Pressure as a means of adjusting the density of Y2SeO2 (I4/mmm)

We sought the pressure at which the density of Y2SeO2 (I4/mmm) reaches 5.875 g/cm³, within 0.030 g/cm³, using PBEsol calculations in Quantum ESPRESSO. No setting other than 0, 1.5, 3 and 6 GPa is accessible to the calculations.

A first calculation at 0 GPa yielded 5.591 g/cm³. So far the result is too low. It is known that pressure raises the density. The search therefore moves to 3 GPa. There the value is 5.768 g/cm³.

The last two runs define a straight line that meets the target at roughly 4.8 GPa. The nearest setting we could use was 6 GPa, and it gave 5.933 g/cm³. The search ends without a suitable setting. The neighbouring settings 3 GPa and 6 GPa bracket the target of 5.875 g/cm³. Both results lie outside the tolerance. The nearer result is 5.933 g/cm³, obtained at 6 GPa. Linear interpolation places the target at about 4.9 GPa.